The search looks among 16 crystals that contain indium for one with a bulk modulus of 54 GPa, within 4 GPa. Each candidate is calculated in turn with PBEsol in the unnamed code.

The table lists the candidates with their mean nearest-neighbour distance. The values come from earlier calculations.

| candidate | structure | mean nearest-neighbour distance (Å) |
|---|---|---|
| Ga3InSb2P2 | Cm | 2.46 |
| Ga3In2AsN4 | P1 | 2.05 |
| InAuSn | half-Heusler | 2.86 |
| GaIn2As2P | Cm | 2.46 |
| In3AsP2 | P-4m2 | 2.57 |
| YGaIn2O6 | P-6m2 | 2.08 |
| Ga4InN5 | R-3m | 2.14 |
| Al2GaIn2N5 | R3m | 1.95 |
| In2NiS4 | spinel | 2.33 |
| LaIn | CsCl type | 3.37 |
| GaInAs2 | Pmm2 | 2.51 |
| AlGaIn2Sn8P4 | P-6m2 | 2.80 |
| Sc6In2O | Fm-3m | 2.40 |
| Ti12GaIn2Sn | P-6m2 | 2.85 |
| InCuSn | half-Heusler | 2.74 |
| InBSbN | R3m | 1.89 |

Earlier results for crystals that contain indium show that those with a larger mean nearest-neighbour distance mostly have a lower bulk modulus. This trend guided the choice of candidates. First, InCuSn is tried. It gives a bulk modulus of 73 GPa. The value is too high. The search moves to a larger mean nearest-neighbour distance. InAuSn, with 2.86 Å, gives 75 GPa. For InAuSn, the value went the wrong way. So the mean nearest-neighbour distance alone does not decide the result. The search goes on. Since the result is too high, a larger mean nearest-neighbour distance is required. The candidate LaIn (3.37 Å) gives 54 GPa. This crystal is therefore the one sought.